Our target is a mean nearest-neighbour distance of 2.2350 Å for KLaZr2O6 (I-42m), within 0.0010 Å. We vary the biaxial strain in the (001) plane and calculate each setting with SevenNet-l3i5 in SevenNet 0.13.0. Here the calculation accepts only a few settings, namely -2.4, -1.2, 0, +1.2 and +2.4 %.

A first calculation at -2.4 % gives 2.2073 Å. So far the result is too low. We know that stretching a crystal usually moves its atoms apart. This points us to 0 %, and the run there gives 2.2260 Å.

A straight line through the last two runs reaches the target at about +1.2 %. The nearest available setting is +1.2 %, which gives 2.2298 Å. The last two runs, joined by a straight line, put the target at about +2.8 %. We take +2.4 % as the nearest setting and find 2.2346 Å. This is within the tolerance, so the search stops here.